To determine the biaxial strain in the (100) plane at which NbRuO4 (Cmmm) attains a volume per atom of 11.461 Å³, within 0.020 Å³, a series of PBE calculations was carried out in VASP 6.6.1. Calculations are available only at 0, +0.8, +1.6 and +2.4 %, so the search is confined to these settings.

Starting at +1.6 %, the calculation gives 11.702 Å³. Because stretching a crystal usually gives it more volume, a result that is too high points to the side of the range where +0.8 % lies, and the run at that setting gave 11.589 Å³. The straight line connecting the two latest results crosses the target at about −0.11 %, and the nearest available choice, 0 %, gives 11.455 Å³. This is close enough to the target of 11.461 Å³, and the search ended after three runs.